For AlBP2 (R3m), which strain along [0001] under uniaxial stress brings the longitudinal speed of sound to 8.808 km/s, within 0.004 km/s? We calculate it with PBEsol, using Quantum ESPRESSO. Any run has to use one of -0.8, 0, +0.8 and +1.6 %. Settings in between are not available.

Starting from 0 %, we obtain 8.835 km/s. This is above the target, and one run is not enough to know which way to move. At -0.8 % the result is 8.858 km/s. A linear estimate through the last two runs points to about +0.94 %. We run the nearest setting, +0.8 %, and obtain 8.808 km/s. That lands within the tolerance around the target 8.808 km/s, and we stop.